**NbN (WC type): reaching a target mean nearest-neighbour distance by varying the pressure**

Target: a mean nearest-neighbour distance of 2.2091 Å for NbN (WC type), within 0.0005 Å. The pressure is varied. Runs use PBEsol in VASP 6.6.1. Runs are available only at 0, 1.5, 3 and 4.5 GPa.

First run: 0 GPa, giving 2.2152 Å. The value is too high, and pressure usually brings the atoms closer together. So 1.5 GPa comes next. It gives 2.2120 Å. A straight line through the last two runs reaches the target at about 2.9 GPa. The nearest setting available is 3 GPa. It gives 2.2089 Å. This is within the tolerance. The search ends.